**Minimum direct gap of InHO2 (Pmn2_1) as a function of biaxial strain in the (001) plane**

At what biaxial strain in the (001) plane does the minimum direct gap of InHO2 (Pmn2_1) come to 1.913 eV, within 0.004 eV? To answer this, we carried out PBE calculations with VASP. Only the settings -3.6, -2.4, -1.2 and 0 % are accessible in these calculations.

The search begins at 0 %, with a result of 1.753 eV. Because the first run was made at an extreme setting and its value came out too low, the search can move in one direction only. With -1.2 %, the result is 1.880 eV. The last step went in the right direction but not far enough, so the next run goes further, to -2.4 %. It gives 1.903 eV. Moving in the same direction, but further, to -3.6 %, gives 1.922 eV. Settings -3.6 % and -2.4 % are adjacent, and their results enclose the target of 1.913 eV. Neither is close enough, however. The best available choice is -3.6 %, which gives 1.922 eV. Drawing a straight line between the two results, one would expect the target near -3.0 %.

Each run mentioned in the text appears in the table below, arranged in the order of calculation.

| strain (%) | minimum direct gap (eV) |
|---|---|
| 0 | 1.753 |
| -1.2 | 1.880 |
| -2.4 | 1.903 |
| -3.6 | 1.922 |